This section locates, by r2SCAN+D3(BJ) calculations in VASP 6.6.1, the biaxial strain in the (100) plane for which the volume per atom of Sb4Te5Se (Cm) equals 32.311 Å³ within 0.070 Å³. Calculations are available only at 0, +1, +2 and +3 %.

At 0 %, the first calculation yields 31.788 Å³. It is known that stretching a crystal usually gives it more volume. As the result was too low, the search moved to +1 % and obtained 32.264 Å³. The result meets the target of 32.311 Å³ within the tolerance, ending the search after two runs.